The density of RhRu2 (Cmcm) as a function of strain along [100] under uniaxial stress: locating a target value

We look for the strain along [100] under uniaxial stress that brings the density of RhRu2 (Cmcm) to 12.30 g/cm³, allowing a tolerance of 0.01 g/cm³. The calculations use PET-OMat-S in UPET 0.3.1. Calculations are available only at -2.4, -1.6, -0.8 and 0 %, so the answer has to be one of these settings.

The first run, at −2.4 %, gives 12.35 g/cm³.

With the value too high, the relevant fact is that stretching a crystal usually lowers its density. Accordingly the next run uses −0.8 %, giving 12.24 g/cm³.

A straight line through the last two runs reaches the target at about −1.67 %. The nearest available setting is −1.6 %, which gives 12.30 g/cm³.

This lies within the tolerance, so 12.30 g/cm³ counts as reached after three runs in total.